# Crystals of space group Immm: screening by volume per atom

Goal: find, among 11 crystals of space group Immm, a crystal whose volume per atom is 35.04 Å³ within 0.90 Å³. Calculations use PBE in VASP, one candidate at a time.

Already available for every candidate is the mean atomic mass, listed here.

| candidate | mean atomic mass (u) |
|---|---|
| Ti2Ta | 92.2 |
| Ge | 72.6 |
| KNd2Sb3 | 115.5 |
| Mg2Be | 19.2 |
| AlB2H2 | 10.1 |
| MgSc2C2 | 27.6 |
| Be3Te2Se | 60.2 |
| Si6As | 34.8 |
| Ba2BiSb2 | 145.4 |
| RbGeN | 57.4 |
| ZrHf2C3 | 80.7 |

Among crystals of space group Immm, a higher mean atomic mass has mostly gone with a larger volume per atom in earlier results, so the choice is made with that in mind.

First candidate: Mg2Be, with a volume per atom of 18.60 Å³.

Since this falls short, a candidate with a higher mean atomic mass is chosen: Ti2Ta (92.2 u), which returns 18.08 Å³.

So the rule of thumb fails for Ti2Ta, whose result moved away from the target. Other factors besides mean atomic mass are at work, and the search continues. With the value too low, Ba2BiSb2 comes next for its higher mean atomic mass of 145.4 u, and it gives 37.76 Å³.

The result lies above the target, so the search moves to a lower mean atomic mass. KNd2Sb3, at 115.5 u, gives 34.78 Å³.

KNd2Sb3 meets the target with 34.78 Å³, after four runs.